Identifying one of the crystals of space group C2 with a specified density

Target for this search: a density of 3.0 g/cm³, within 0.4 g/cm³, among 12 crystals of space group C2. The candidates are calculated one by one with PET-OMat-S in UPET. As a guide, the mean atomic mass of each candidate is tabulated below.

```
candidate	mean atomic mass (u)
Ba4Si5Ge3	75.6
KCrAs2O7	32.1
Zr2HfO6	50.8
Mg3ZnC4N8	18.6
Ge2SnO6	40.0
Li2Pd7Pt7	132.8
YSc2AlN4	32.7
Hf2Nb4B3C2	71.4
V2FeAuO7	42.4
Ag6TeSCl2	87.8
Sc2Al2GaInN6	34.4
PdPt5Si3	129.6
```

Among crystals of space group C2, a higher mean atomic mass has in earlier results mostly gone with a higher density, and the selection is made accordingly.

Starting with PdPt5Si3, the result was 13.7 g/cm³.

As the value is too high, the search moved to a lower mean atomic mass, choosing KCrAs2O7 (32.1 u). The calculation gave 2.9 g/cm³.

The result matches the target of 3.0 g/cm³, so this is the crystal that was looked for. The search took two runs.